## Finding a crystal with a given band gap among crystals of two elements

Goal: a band gap of 1.58 eV, within 0.10 eV. Candidates: 10 crystals of two elements. Method: revPBE+D3(BJ) in Quantum ESPRESSO 7.5, one candidate per run.

Earlier calculations provide the mean nearest-neighbour distance. The table shows it for each candidate.

| candidate | mean nearest-neighbour distance (Å) |
|---|---|
| In2Au (antifluorite) | 2.836 |
| Al2Au (antifluorite) | 2.573 |
| ZnTe (zinc blende) | 2.622 |
| Mg2Pb (antifluorite) | 2.923 |
| GeO2 (rutile) | 1.894 |
| Mg2Si (antifluorite) | 2.694 |
| HgSe (zinc blende) | 2.665 |
| ZnS (P6_3mc) | 2.314 |
| BaZn (CsCl type) | 3.492 |
| AlN (wurtzite) | 1.882 |

For crystals of two elements, those with a larger mean nearest-neighbour distance mostly have a smaller band gap. This guides the choice.

AlN is calculated first. Its band gap is 4.36 eV. The value is too high. A larger mean nearest-neighbour distance should help, so we try In2Au (2.836 Å). It gives 0.00 eV. A linear estimate from the last two results gives a mean nearest-neighbour distance of about 2.490 Å. The closest remaining candidate is Al2Au (2.573 Å). Its result is 0.00 eV. Below the target. The next candidate, GeO2, has a smaller mean nearest-neighbour distance of 1.894 Å. It gives 1.55 eV. So this is the crystal we wanted. It meets 1.58 eV.